For AlNiCu (half-Heusler), the task is to find the thickness of a film with (110) faces at which the work function comes to 4.380 eV, give or take 0.006 eV. The runs were done with PBE in VASP. Keep in mind that we can only run the calculations at 3.9, 5.9, 7.9 and 9.9 Å, so the answer has to be one of those settings.

I started at 3.9 Å, which gives 4.455 eV.

Starting at an extreme setting has a useful consequence here: the value was too high, so every remaining candidate lies on the same side. The next run used 7.9 Å and returned 4.383 eV.

Since this is within the tolerance, the search is finished, with two runs in total.